**Finding a crystal with a given minimum direct gap among crystals that contain oxygen**

The task is to find, among 11 crystals that contain oxygen, one with a minimum direct gap of 5.880 eV, within 0.080 eV. Candidates are calculated one after another with DD-r2SCANH in VASP 6.6.1. The crystal structures used here had been relaxed beforehand with r2SCAN.

For all candidates, the mean atomic mass is known in advance:

```
candidate,structure,mean atomic mass (u)
SnO2,Pbca,50.24
ZrHfPb2O6,P4/mmm,78.01
Mg5CdO6,P4/mmm,27.49
ScAuO2,P6_3/mmc,68.48
Ca2ZrTiO6,P4/mmm,31.52
ZrSnO4,Pc,45.66
Al2O3,R-3c,20.39
ZrSi2GeO8,Pm,29.00
K2TaNbO6,Cm,44.80
CuScO2,P6_3/mmc,35.12
ZrSnPb2O6,P4/mmm,72.03
```

The choice is guided by earlier results for crystals that contain oxygen, in which a higher mean atomic mass mostly goes with a smaller minimum direct gap.

The first candidate is Ca2ZrTiO6, and its minimum direct gap comes out as 4.113 eV.

This is too low, so we move to a crystal with a lower mean atomic mass: Al2O3, with 20.39 u. It gives 10.159 eV.

We next take ZrSi2GeO8, whose mean atomic mass of 29.00 u is closest to the linear estimate of 28.27 u from the last two results. It gives 4.139 eV.

A linear estimate from the last two results places the target near a mean atomic mass of 26.51 u. The nearest remaining candidate is Mg5CdO6 (27.49 u), which yields 5.953 eV.

The result is within the tolerance, so this is the crystal we were looking for.